# Finding the pressure that gives BP (zinc blende) a wanted minimum direct gap

Using HSE06@PBE in GPAW, we look for the pressure at which the minimum direct gap of BP (zinc blende) comes to 4.42 eV, with a tolerance of 0.01 eV. The crystal structures come from an earlier relaxation with PBEsol. Only the settings 0, 5, 10 and 20 GPa are open to us for calculations.

The search starts at 0 GPa, where the result is 4.33 eV. I start at one end of the range, and the result falls short. This leaves settings on one side only. With 5 GPa, the value becomes 4.38 eV. The last two runs suggest, by a straight line, that the target lies at about 9.0 GPa. We therefore run at 10 GPa, the closest available choice, and get 4.42 eV. The search stops here, with three runs in total, because this value matches 4.42 eV closely enough.